Runs with r2SCAN+D3(BJ) in GPAW are used to pin down the biaxial strain in the (010) plane at which the band gap of Ca3SbP (Pmm2) equals 0.58 eV, to within 0.01 eV. Only -2.25, -1.5, -0.75 and 0 % are on offer as run settings.

A first calculation at −2.25 % comes out at 0.44 eV. As the opening run used the end-most setting and the result was too low, the search can only go one way from here. −0.75 % gave 0.58 eV. This meets the target of 0.58 eV to within the tolerance, and the search ends.